The question here is which of 12 films with (010) faces has an ionisation energy of 5.2 eV, within 0.1 eV. The ionisation energy is calculated for one candidate at a time with LDA in GPAW. The structures used here were relaxed beforehand with PBE, a separate method from the one used for the properties.

The following table gives the band gap of the candidates, taken from calculations made earlier.

```
candidate         crystal structure                     film  band gap (eV)
ZrO2(010)                         –   10 Å, O at the surface           3.04
Si2P2O(010)                  Cmc2_1                    6.4 Å           1.04
Si2N2O(010)                  Cmc2_1                   11.1 Å           3.07
SnSiO4(010)                    Cmmm                    6.5 Å           1.43
Si4GeC(010)                      Cm                    3.6 Å           0.82
ZnBe3TeSe2S(010)                 Cm                   15.2 Å           1.69
Zr2SO3(010)                       –   10 Å, S at the surface           2.09
Nb2Se3(010)                  P2_1/m                    5.2 Å           0.29
GaInN2(010)                  Pmc2_1                    5.9 Å           0.88
Zr2SeO3(010)                      –  10 Å, Se at the surface           1.70
ScInS3(010)                      Cm                    5.7 Å           1.11
Ge2Sn2Te3Se(010)                 Cm                   10.8 Å           0.59
```

Among films with (010) faces, earlier results show that those with a larger band gap mostly have a higher ionisation energy. This guides the choice of the next candidate. The first candidate is Si2N2O(010), whose ionisation energy comes out as 6.7 eV. This is too high, so the next candidate should have a smaller band gap. The choice is ZnBe3TeSe2S(010), whose band gap is 1.69 eV, and it gives 5.9 eV. Following a straight line through the previous two results, the target should lie at a band gap near 0.48 eV. Of the crystals not yet calculated, Ge2Sn2Te3Se(010) (0.59 eV) is closest, giving 5.0 eV. A straight line through the last two results puts the target at a band gap of about 0.83 eV. Of the remaining candidates, Si4GeC(010) comes closest with 0.82 eV, and it gives 5.3 eV. With this value the crystal meets the requirement, and no further candidates need to be calculated.